At what pressure does the density of ZnSO4 (F-43m) come to 2.299 g/cm³ within 0.008 g/cm³? I determined this with SevenNet-l3i5 calculations in SevenNet 0.13.0. The available runs cover 0, 1.5, 3, 4.5 and 6 GPa and nothing in between.

The first run, at 0 GPa, gives 2.220 g/cm³. At this point the value was too low, and it is known that pressure raises the density. Following that, I tried 3 GPa, which gave 2.300 g/cm³. That is within the tolerance, so I ended the search here after two runs. An interpolation between the runs puts exactly 2.299 g/cm³ at about 2.96 GPa.